## The mean nearest-neighbour distance of Li5BiO (F-43m) and the pressure needed to reach a given value

The question for Li5BiO (F-43m) is this: at which pressure does its mean nearest-neighbour distance come to 2.07 Å, within 0.01 Å? Calculations with PBEsol in ABINIT will tell us. The only settings at which we can run the calculation are 0, 2, 4 and 8 GPa.

The search opens with a run at 0 GPa, which gives 2.13 Å. We know that pressure usually brings the atoms closer together. With the current value too high, this points us toward 2 GPa, and the run there gives 2.10 Å. If we draw a straight line through the last two results, it meets the target at roughly 4.0 GPa. We therefore run at 4 GPa, the closest setting available, and obtain 2.07 Å. Since this is within the tolerance of the target, the search ends at this point.